Adjustment of strain along [0001] under uniaxial stress to set the mean nearest-neighbour distance of AlGa4Sb5 (R3m)

Sought: the strain along [0001] under uniaxial stress that gives AlGa4Sb5 (R3m) a mean nearest-neighbour distance of 2.665 Å ± 0.001 Å. Method: PET-MAD-S 1.6. Program: UPET. Calculations are available only at -0.75, 0, +0.75 and +1.5 %.

At 0 %, the calculation yields 2.659 Å.

It is known that stretching a crystal usually moves its atoms apart. As the value so far is too low, the search continued with +0.75 %. The result was 2.663 Å.

Since the change was in the right sense but too small, +1.5 % is tried next, giving 2.665 Å.

This is within the tolerance of the target, and the search ends.